# Tuning the strain along [001] under uniaxial stress to reach a chosen volume per atom for Si3GeSn2N8 (Pm)

For Si3GeSn2N8 (Pm), the question was which strain along [001] under uniaxial stress would bring the volume per atom to 12.68 Å³, within 0.01 Å³. Runs with SevenNet-0 in SevenNet 0.13.0 were made to settle it. Calculations were limited to the settings -2.4, -1.2, 0, +1.2 and +2.4 %.

A first run was made at 0 %. It gave 12.75 Å³. At this stage the value was too high. It is known that stretching a crystal usually gives it more volume. The search therefore continued with -1.2 %, and the result was 12.68 Å³. This was within the tolerance of the target, and the search ended after two runs.